Which pressure brings the density of AlIr (CsCl type) to 13.599 g/cm³, within 0.020 g/cm³? r2SCAN calculations in VASP are made at several settings to find out. Runs are available only at 0, 1.5, 3 and 6 GPa.

The run at 1.5 GPa comes first and gives 13.641 g/cm³. So far the value was too high. The next setting, 0 GPa, lies on the side indicated by the fact that pressure raises the density. Its result was 13.563 g/cm³. Settings 0 GPa and 1.5 GPa are next to each other and their results enclose the target of 13.599 g/cm³. Neither is close enough. The closer of the two is 0 GPa, at 13.563 g/cm³. On a straight line between them, the target lies near 0.7 GPa.